The goal is a volume per atom of 9.403 Å³, within 0.030 Å³, for Ti2NbCN2 (P-3m1). The setting to adjust is the biaxial strain in the (0001) plane, and each run uses PBEsol in VASP. The settings that can be run are -4.5, -3, -1.5 and 0 %, and nothing in between.

At 0 %, the first run gives 9.910 Å³.

So far the result is too high, and it is known that stretching a crystal usually gives it more volume. The search therefore continues with -3 % and obtains 9.569 Å³.

The last two runs, joined by a straight line, point to about -4.5 %. At -4.5 %, the nearest setting available, the result is 9.397 Å³.

With this, the result is within the tolerance and we stop after three runs.

For reference, here are the runs just described, listed in the order in which they were done.

```json
[
  {"strain (%)": 0, "volume per atom (Å³)": 9.910},
  {"strain (%)": -3, "volume per atom (Å³)": 9.569},
  {"strain (%)": -4.5, "volume per atom (Å³)": 9.397}
]
```